I ask at which biaxial strain in the (010) plane the mean nearest-neighbour distance of NbW3S8 (Imm2) reaches 2.416 Å, within 0.001 Å, and answer this with rev-vdW-DF2 calculations in VASP 6.6.1. The settings available to me were -3, -2, -1 and 0 %, and I have no results in between.

My first run, at 0 %, gives 2.422 Å. At this point my result was too high. It is known that stretching a crystal usually moves its atoms apart, so the next setting I chose was -2 %, and it yielded 2.411 Å.

Following a straight line through the last two runs, the target should lie near -1.1 %. The nearest available setting, -1 %, gives 2.416 Å. This matches the target of 2.416 Å within the tolerance, so I stopped the search after three runs.